At which pressure does the density of AlB3N4 (Imm2) reach 2.45 g/cm³, within 0.01 g/cm³? Calculations with rVV10 in the unnamed code answer this. We can compute results at 0, 1, 2 and 4 GPa, and at no other setting.

At 0 GPa, the first run yields 2.33 g/cm³. A value that is too low calls for a change of setting. Since pressure raises the density, the change went toward 1 GPa. This gave 2.39 g/cm³. A linear estimate from the last two runs points to about 2.0 GPa. We run the closest setting, 2 GPa, and get 2.45 g/cm³. The value falls within the tolerance. The search took three runs in all.